Question: at which pressure does the Fermi velocity of La (bcc) reach 3.23 ×10⁵ m/s, within 0.03 ×10⁵ m/s? The answer is obtained from SCAN calculations in GPAW. Calculations are available only at 0, 1, 2 and 4 GPa.

The search begins at 1 GPa with a result of 3.09 ×10⁵ m/s.

Too low, and with a single point the direction is undetermined. A second run at 0 GPa yields 3.00 ×10⁵ m/s.

The straight line through the previous two results meets the target at roughly 2.6 GPa, so the next run is at 2 GPa, the closest setting available. It gives 3.18 ×10⁵ m/s.

The last step went in the right direction but not far enough. The next run, at 4 GPa, gives 3.33 ×10⁵ m/s.

The target 3.23 ×10⁵ m/s lies between the results for 2 GPa and 4 GPa, which are adjacent settings. Neither is within the tolerance. Of the two, 2 GPa is closer (3.18 ×10⁵ m/s). A straight line between them gives about 2.7 GPa for the target.